The minimum direct gap of ZnH6C2 (P2_1/c) should come to 4.438 eV, within 0.008 eV. The pressure that achieves this is sought with LDA in SIESTA 5.4.2. Before these calculations, all structures had been relaxed with r2SCAN+D3(BJ). At 0, 0.5, 1 and 2 GPa a run is possible, and at no other setting.

Run one: 0 GPa, giving 4.463 eV.

Already at an end of the range, the first run gave a value that is too high. That leaves settings on one side only. Next is 1 GPa, which gives 4.383 eV.

From the last two runs, a linear estimate gives roughly 0.31 GPa. 0.5 GPa is the nearest setting on offer, and it yields 4.421 eV.

Between 0 GPa and 0.5 GPa, two neighbouring settings, the result passes 4.438 eV. Neither is close enough. 0.5 GPa is nearest, with 4.421 eV. By a straight line, the target would be reached at about 0.30 GPa.